Among 11 phosphorus-doped crystals that contain oxygen, one is sought whose maximum gap near the Fermi level lies within 0.100 eV of 3.697 eV. Each candidate is calculated in turn with r2SCAN+D3(BJ) in the unnamed code. The table below lists the change in volume per atom of each candidate, taken from earlier calculations.

| candidate | crystal structure | defect | change in volume (%) |
|---|---|---|---|
| Bi2SeO2 | I4/mmm | P-doped, cell of 25 atoms | −0.34 |
| GeO2 | P4_2/mnm | P-doped, cell of 48 atoms | 0.28 |
| Bi2S2O | Cmme | P-doped, cell of 30 atoms | −0.45 |
| HgO | Pnma | P-doped, cell of 32 atoms | 2.78 |
| TaBiO4 | P-1 | P-doped, cell of 24 atoms | 5.30 |
| MgTa2O6 | Pmn2_1 | P-doped, cell of 36 atoms | 2.13 |
| GaAgO2 | Pna2_1 | P-doped, cell of 32 atoms | 2.03 |
| Al2O3 | R-3c | P-doped, cell of 40 atoms | 4.98 |
| Li2O | antifluorite | P-doped, cell of 48 atoms | 6.44 |
| Al4Bi2O9 | Pbam | P-doped, cell of 30 atoms | 4.33 |
| AgSbO3 | Fd-3m | P-doped, cell of 40 atoms | −4.19 |

Within phosphorus-doped crystals that contain oxygen, the change in volume per atom and the maximum gap near the Fermi level have so far tended to rise together, those with a larger change in volume per atom mostly having a larger maximum gap near the Fermi level. This informs the selection. P-doped Bi2S2O is calculated first, giving a maximum gap near the Fermi level of 0.601 eV. Since the value lies below the target, P-doped Li2O is chosen for its larger change in volume per atom of 6.44 %. Its result is 3.723 eV. The crystal sought has thus been found, and the search is complete.